Finding a match for a specified longitudinal speed of sound among crystals that contain rubidium

To find a crystal among 9 crystals that contain rubidium whose longitudinal speed of sound equals 3.279 km/s within 0.060 km/s, we calculated the longitudinal speed of sound candidate by candidate using PET-MAD-S 1.6 in UPET.

Each candidate's mean atomic mass was known beforehand and is given in the table below.

```
candidate	mean atomic mass (u)
Rb12IBr10Cl (C2/m)	82.8
CsRbPtI6 (F-43m)	130.5
Rb2CdI2Cl2 (I4/mmm)	86.9
CsRbZrF6 (P3m1)	47.1
RbNaF2 (P4/mmm)	36.6
Rb4SnS4 (P-43m)	65.4
RbLuF4 (R-3m)	56.1
Rb2K2ZnP2 (R3m)	53.8
Rb2K2Se3S3 (Cm)	58.2
```

Among crystals that contain rubidium, earlier results indicate that a higher mean atomic mass is mostly accompanied by a lower longitudinal speed of sound. This relation was used to select the next candidate.

The search started with Rb2CdI2Cl2, whose longitudinal speed of sound comes out as 2.623 km/s. The value falls short of the target, and we therefore selected Rb4SnS4, whose mean atomic mass of 65.4 u is lower. Its calculation gives 3.194 km/s. A straight line through the last two results puts the target at a mean atomic mass of about 62.2 u. Of the candidates left, Rb2K2Se3S3 comes nearest, with 58.2 u. It gives 2.991 km/s. The value for Rb2K2Se3S3 departs further from the target, against the expected trend, so the mean atomic mass evidently does not determine the outcome on its own. We nevertheless continued the search. As the value lies below the target, the search continued with CsRbZrF6, which has a lower mean atomic mass of 47.1 u and gives 3.276 km/s. The crystal thus meets the target of 3.279 km/s within the tolerance and is the one the search was aimed at.